We calculate the band gap of 14 crystals that contain barium one after another, with GLLB-SC in GPAW 26.7.0, until one lands within 0.200 eV of 2.272 eV. All structures were relaxed with PBE before these calculations. The mean atomic mass of every candidate is already known:

```
candidate      structure  mean atomic mass (u)
BaHfO2F2             R3m                  64.3
BaSrMg4Sb4         P-3m1                  80.9
BaTiO3              Amm2                  46.6
Ba2ZrHfO6          Fm-3m                  64.0
BaTiSnPbO6      P4_2/mmc                  60.7
Ba3SrI4O2             Cm                 103.9
BaGa2As2          P2_1/c                  85.3
BaZrAg2Te4          Cmm2                 119.3
Ba2I2O              Cmmm                 108.9
Ba2ZrSnO6          Fm-3m                  58.1
Ba2TaBiO6           Pmm2                  76.1
BaMgTeSe             R3m                  92.1
Ba2ZrO4           I4/mmm                  61.4
BaSrCaMgSi2O8       P3m1                  33.8
```

In crystals that contain barium, a higher mean atomic mass usually comes with a smaller band gap, according to earlier results. The search relies on this.

The first calculation treats BaTiO3 and yields 4.390 eV. That is too high, so the next candidate has a higher mean atomic mass: Ba2TaBiO6, at 76.1 u. It gives 3.459 eV. From a straight line through the last two points, the target falls at a mean atomic mass of about 113.7 u. We take Ba2I2O (108.9 u), the nearest one left, and get 5.008 eV. Against the rule of thumb, Ba2I2O lands further from the target. The mean atomic mass is clearly not the only factor. Since the value is too high, we choose BaZrAg2Te4, whose mean atomic mass is higher at 119.3 u. Its result is 2.175 eV. The value falls within the tolerance, which makes this the crystal the search looks for.